**Tuning the volume per atom of WMoTe2Se2 (P-6m2) by biaxial strain in the (0001) plane**

Runs with MACE-MPA-0+D3(BJ) in MACE search for the biaxial strain in the (0001) plane that brings the volume per atom of WMoTe2Se2 (P-6m2) to 22.19 Å³, within 0.02 Å³. At -0.5, 0, +0.5 and +1 % a run is possible, and at no other setting.

Run one: +0.5 %, giving 22.47 Å³. Current value: too high. It is known that stretching a crystal usually gives it more volume. Accordingly, 0 % comes next and gives 22.33 Å³. A straight line through the last two runs reaches the target near -0.50 %. The nearest available setting is -0.5 %, which gives 22.18 Å³. This lies within the tolerance. Done in three runs.